This section determines, by HSE06@PBE calculations in GPAW, the number of layers that brings the electron affinity of CdI2 (CdI2 type) to 3.558 eV within 0.004 eV. Crystal structures were relaxed beforehand with PBE+D3(BJ). Calculations are available only at the following settings: 1, 2, 3 and 4 layers.

Run 1: at 4 layers, result 3.640 eV. An extreme setting was used first and gave a value above the target. The search is thus confined to the settings on the opposite side, of which 3 layers is taken next. It yields 3.636 eV. Since the value approached the target without reaching it, the setting is moved further, to 1 layer, giving 3.557 eV. The tolerance is met, and no further runs are needed. The search took three runs.